This study addressed the pressure required for a change in volume per atom of −9.933 % in CsBr (CsCl type), within 0.500 %. The change in volume per atom was calculated with PBE+D3(BJ) using Quantum ESPRESSO. Only the settings 1, 2, 3 and 4 GPa were available for the calculations.

At 4 GPa, the initial run resulted in −16.077 %. An extreme setting was used first, and its result was too low. This left settings on one side only. Of these, 2 GPa was calculated next, with a result of −9.940 %. With this value within the tolerance, the search ended.